Which biaxial strain in the (100) plane gives Zr2CrSi6 (C222) the wanted density

At which biaxial strain in the (100) plane does the density of Zr2CrSi6 (C222) come to 5.196 g/cm³, within 0.010 g/cm³? This was answered with MACE-MPA-0 calculations in MACE. Runs were possible only at -3.6, -2.4, -1.2 and 0 %.

A first calculation at 0 % returned 4.962 g/cm³. The last value came out too low. As stretching a crystal usually lowers its density, the appropriate side was clear, and -2.4 % produced 5.112 g/cm³. A linear estimate from the last two runs put the target near -3.7 %. The run at -3.6 %, the closest setting available, gave 5.192 g/cm³. As this lay within the tolerance, the search stopped here, having used three runs.